### Screening crystals that contain strontium for a target effective hole mass

Using CP2K with PBEsol, I determine which of 11 crystals that contain strontium has an effective hole mass of 1.69 mₑ, to within 0.05 mₑ, by calculating one candidate after another. The table below lists the band gap of each candidate, taken from earlier calculations.

| candidate | structure | band gap (eV) |
|---|---|---|
| Sr5Se4O | I4/mmm | 1.813 |
| SrLi2Nb2O7 | I4/mmm | 1.511 |
| BaSr2CaZr4O12 | Imm2 | 3.431 |
| Sr4CaO5 | I4/m | 3.359 |
| Ba2SrTi3O9 | P3m1 | 2.134 |
| BaSr2Ti3O9 | P3m1 | 2.001 |
| BaSrMo2O8 | I-4 | 3.801 |
| Ba2SrTi3O9 | Amm2 | 1.998 |
| Sr3HfTi2O9 | Cmmm | 2.136 |
| BaSr2CaSb2O | I4mm | 0.761 |
| SrSc2ZrO6 | R32 | 3.172 |

I guide the choice by a trend seen in earlier results for crystals that contain strontium: those with a larger band gap mostly have a larger effective hole mass.

My first calculation is for BaSrMo2O8. It gives 2.60 mₑ.

The last value is too high. I continue with Sr3HfTi2O9, whose band gap of 2.136 eV is smaller, and get 1.17 mₑ.

With the result below the target, I go to a larger band gap and calculate SrSc2ZrO6 (3.172 eV). It gives 0.84 mₑ.

For SrSc2ZrO6, the value went the wrong way, contrary to the rule of thumb, so the band gap does not decide everything. I go on. Since the result falls short of the target, I choose BaSr2CaZr4O12, with a larger band gap of 3.431 eV. It yields 1.72 mₑ.

The result is close enough to 1.69 mₑ, so this crystal is my answer.